The goal is an electron affinity of 4.723 eV, within 0.050 eV. The candidates are 10 films that contain zinc. We calculate them one after the other with PBEsol+D3(BJ), using GPAW. We did not relax the structures with the same method. The relaxation was done before, with r2SCAN. The table below shows the band gap for each candidate. These values come from earlier calculations.

```
candidate         crystal structure    film  band gap (eV)
ZnHgTeSe(11-20)                P3m1  12.9 Å           0.69
Zn2TeSe(11-20)                 P3m1   6.3 Å           2.11
Mg2Zn4Te3S3(010)                 Cm  12.4 Å           1.72
Zn3SeS2(11-20)                 P3m1   3.9 Å           2.71
MgZnO2(001)                I4_1/amd  10.6 Å           1.41
ZnCdSeS(010)                 Pmc2_1  21.1 Å           1.16
MgZnSe2(10-10)                 R-3m   6.6 Å           0.16
ZnSe(10-10)                wurtzite  10.5 Å           1.71
ZnCdSe2(11-20)                 P3m1   8.2 Å           1.72
ZnBeCdSe3(11-20)               P3m1   7.9 Å           1.92
```

We use a trend from earlier results. In films that contain zinc, a larger band gap usually comes with a smaller electron affinity.

Candidate 1 is Zn3SeS2(11-20). We get an electron affinity of 3.313 eV.

The result is too low. Next comes a crystal with a smaller band gap. We take ZnHgTeSe(11-20) (0.69 eV) and get 4.622 eV.

The result is too low, so we go to a smaller band gap. The next candidate is MgZnSe2(10-10) (band gap 0.16 eV). We get 4.755 eV.

This value is close enough to 4.723 eV. We have found our crystal.